This page records a search for the pressure at which the lattice parameter c of SiGeO4 (Cmmm) comes to 2.803 Å, with a tolerance of 0.001 Å. All runs use PBEsol+D3 in SIESTA. The set of possible runs is fixed: 0, 1.5, 3 and 6 GPa.

At 0 GPa, the first value obtained is 2.807 Å.
As pressure usually shortens the lattice parameters, and the result so far is too high, 3 GPa is tried next. It yields 2.801 Å.
Drawing a straight line through the last two results puts the target at roughly 2.0 GPa. We therefore run at 1.5 GPa, the closest setting available, and get 2.804 Å.
That is within the tolerance, and the search is complete.